### Looking among crystals that contain ruthenium for a given density of states near the Fermi level

Among 13 crystals that contain ruthenium, I want the one whose density of states near the Fermi level comes to 0.9 states/eV per atom within 0.1 states/eV per atom. The density of states near the Fermi level is calculated with r2SCAN in VASP, candidate by candidate. The structures were relaxed beforehand with PBE, not with the method used here. The mean atomic mass of each candidate, known before the search:

```
candidate  structure  mean atomic mass (u)
Al2NiAgRu       I4mm                    64
RuMoN2          Pnnm                    56
NiRhRu2         P3m1                    91
SrRuO3        I4/mcm                    47
Co5Ru           P2/m                    66
Ru6GePb        P-6m2                   111
RbRuMoAs2      I-4m2                    86
AgPtRu4       P4/mmm                   118
Ru4GeC3          R3m                    64
PdRu4Si        P-6m2                    90
NbRuPb2O6     P4/mmm                    70
TaRuN         P4/nmm                    99
TiRu       CsCl type                    74
```

In earlier results for crystals that contain ruthenium, mean atomic masses and densities of states near the Fermi level mostly rise together, a higher mean atomic mass with a higher density of states near the Fermi level. That guides which candidate I try.

First candidate: TiRu. Its density of states near the Fermi level comes out as 0.2 states/eV per atom.

Below target, so I go to AgPtRu4, with a higher mean atomic mass of 118 u, and get 1.2 states/eV per atom.

Above target, so I go to TaRuN, with a lower mean atomic mass of 99 u, and get 0.6 states/eV per atom.

Linear estimate: a mean atomic mass of about 108 u. Among the remaining crystals Ru6GePb comes closest at 111 u. It gives 0.9 states/eV per atom.

That is the one. I stop here.